**The mean nearest-neighbour distance of AlAgTe2 (P-3m1) as a function of biaxial strain in the (0001) plane**

At what biaxial strain in the (0001) plane is the mean nearest-neighbour distance of AlAgTe2 (P-3m1) equal to 2.93 Å, within 0.01 Å? We settle this with PW91 calculations in ABINIT. Only the settings -1.5, 0, +1.5 and +3 % can actually be computed here.

The first run, at 0 %, gives 2.90 Å. The current value is too low. From physics, stretching a crystal usually moves its atoms apart, so the search moves on to +1.5 %. The result is 2.91 Å. Right direction, too small a step. Going on to +3 % gives 2.93 Å. This is within the tolerance, and no further runs are needed.